# Screening crystals of space group R3m that contain oxygen for a chosen value of minimum direct gap

We search 10 crystals of space group R3m that contain oxygen for a minimum direct gap of 2.710 eV, within 0.100 eV, calculating one candidate at a time with LAK in VASP 6.6.1. Before these calculations, the structures were relaxed with r2SCAN, which is not the method used for the values themselves. For each candidate, the mean atomic mass is known in advance, as the following table shows.

```
candidate  mean atomic mass (u)
NaBrO3                    30.18
LiBrO3                    26.97
KBrO3                     33.40
WSiSn2O8                  48.11
NaCNO                     16.25
KLiNb2O6                  32.78
K2TaNbO6                  44.80
KClO3                     24.51
KSiAsO                    39.53
ZrTiSn2O6                 47.25
```

Among crystals of space group R3m that contain oxygen, a higher mean atomic mass has mostly gone together with a smaller minimum direct gap in earlier results. This trend, which we apply only within crystals of space group R3m that contain oxygen, guides our choice.

For the first candidate, LiBrO3, the calculation gives 4.309 eV. Since the result is above the target, we turn to a crystal with a higher mean atomic mass, namely KBrO3 (33.40 u). It gives 4.197 eV. The value is too high. A higher mean atomic mass should help, so we take K2TaNbO6, whose mean atomic mass is 44.80 u, and obtain 2.742 eV. This crystal satisfies the target of 2.710 eV, which ends the search.